Finding the strain along [1-100] under uniaxial stress at which Ti (P6/mmm) reached a chosen transverse strain

The question was at which strain along [1-100] under uniaxial stress Ti (P6/mmm) would have a transverse strain of -0.6 %, to within 0.1 %. Calculations with PBEsol in the unnamed plane-wave code were used to answer it. Because runs were possible at -2.4, -1.2, +1.2 and +2.4 % only, the search was restricted to this set of settings.

A first run was made at +1.2 %. It gave -0.3 %.

At this point the value was too high. From physics, a crystal that is stretched in one direction usually shrinks across it. Following this, +2.4 % was run next and gave -0.6 %.

This result was close enough to the target of -0.6 %, and the search was stopped after two runs.